The task was to find which of 14 crystals of four elements had an effective hole mass of 2.53 mₑ, within 0.09 mₑ. The effective hole mass was calculated with r2SCAN in GPAW 26.7.0 for one candidate at a time. The band gap of each candidate was already known from earlier calculations and is listed below.

```
candidate	structure	band gap (eV)
AlGaAg2Te4	I-4	1.170
AlInSbP	P-4m2	0.571
Ba2ZnTeO6	Fm-3m	1.603
Ba2CaB2O6	R-3m	4.982
Ba3AsPO8	R3m	5.254
VCu3Se2S2	Cmm2	1.039
InCu2BTe4	I-4	1.052
Zn3Pb3Te5S	P3m1	0.930
Zr2HfSiO8	Pmmm	2.217
Y2Sc2InN5	C2/m	1.173
KTeCN	Pbcm	3.176
NaBiSO	I4_1md	0.570
Sr2MgPb2O7	P-42_1m	1.828
GaCdS2Cl	P2/m	1.153
```

Earlier results for crystals of four elements showed that those with a larger band gap mostly had a larger effective hole mass, and this guided the choice of candidates.

The search began with NaBiSO. Its effective hole mass was calculated as 0.33 mₑ. The result was below the target, and we moved to a larger band gap with Ba2CaB2O6 (4.982 eV), which gave 1.52 mₑ. Because the last result was too low, Ba3AsPO8, with a larger band gap of 5.254 eV, was calculated next and gave 2.58 mₑ. This was the crystal in question, found after three runs.